I looked for a crystal with a minimum direct gap of 0.6 eV, within 0.1 eV, among 12 crystals of space group P3m1, working through them one at a time with PBE in SIESTA 5.4.2.

Each candidate's formation energy was already available from earlier calculations, and the table below lists them.

| candidate | formation energy (eV/atom) |
|---|---|
| MgZn5O6 | −1.7848 |
| Na2CuBr2Cl | −1.3575 |
| MgZn5Pb2Te8 | −0.3617 |
| ZnSnTeSe | −0.3125 |
| ScGa2B3N6 | −0.6824 |
| Cd5HgTe6 | −0.3770 |
| MgZnTe2 | −0.6013 |
| Mg2Cd2HgTe5 | −0.5295 |
| Al2Ga3InN6 | −0.7748 |
| Be3CdSe2S2 | −0.7510 |
| ZrHfSiO6 | −2.7666 |
| Zn5HgTe6 | −0.2854 |

Earlier results for crystals of space group P3m1 show that those with a higher formation energy mostly have a smaller minimum direct gap, and I used this to guide the choice. The first candidate was Al2Ga3InN6, with a minimum direct gap of 1.0 eV. To bring the value down, the next candidate needed a higher formation energy, so I took MgZn5Pb2Te8 (−0.3617 eV/atom), which gave 1.3 eV. MgZn5Pb2Te8 did not behave as the rule of thumb suggested and moved the result away from the target. Evidently the formation energy is not the whole story, and I kept going. Being too high, the result pointed to a crystal with a higher formation energy. That was Zn5HgTe6, at −0.2854 eV/atom, with a result of 0.5 eV. That matches 0.6 eV, so this crystal is the one the search was after.